The question addressed here is which biaxial strain in the (001) plane brings the density of C (diamond) to 3.57 g/cm³, to within 0.01 g/cm³, and it is answered by a series of WC calculations with SIESTA. The setup permits computations at -1.6, -0.8, 0, +0.8 and +1.6 %, and no further settings are included in the series.

The first run, at 0 %, gives 3.47 g/cm³. As the current result is too low and stretching a crystal usually lowers its density, the search continues on the side this indicates, with −0.8 %. That run gives 3.52 g/cm³. A straight line through the last two runs reaches the target at about −1.60 %. The nearest available setting is −1.6 %, and there the calculation gives 3.57 g/cm³. With this value inside the tolerance, the search is complete after three runs.